This search concerned the biaxial strain in the (0001) plane needed for AlGa2In3P6 (P31m) to reach a strain normal to the plane of 0.47 %, within 0.09 %. The strain normal to the plane was calculated with PET-OMat-S, using UPET. The calculations were restricted to the settings -2, -1, +1 and +2 %, and no other values were accessible.

The first value obtained, at +2 %, was −0.83 %. The result up to this point had been too low. As a crystal that is stretched in a plane usually gets thinner across it, +1 % lay on the side that should correct this, and it gave −0.42 %. A straight line through the last two runs reached the target at about −1.2 %. The nearest available setting was −1 %, which gave 0.45 %. The result lay within the tolerance of the target, so the search for 0.47 % was complete after three runs.